Finding the thickness of a film with (11-20) faces that gives TiAl (WC type) a chosen work function

The question is this. At which thickness of a film with (11-20) faces does the work function of TiAl (WC type) reach 3.45 eV, within 0.01 eV? We answer it with calculations using PBE in CP2K 2026.2. These results rest on structures relaxed with PBEsol, which is another method than the one used here. Not every setting can be computed. The runs are limited to 4.3, 5.7, 7.1 and 8.5 Å.

At 8.5 Å, the starting point, the value comes out as 3.43 eV. The opening run, at one extreme of the settings, fell short of the target. Because of this, only settings on one side are left. We try 7.1 Å next and obtain 3.45 eV. The result lies within the tolerance, so no further runs are needed.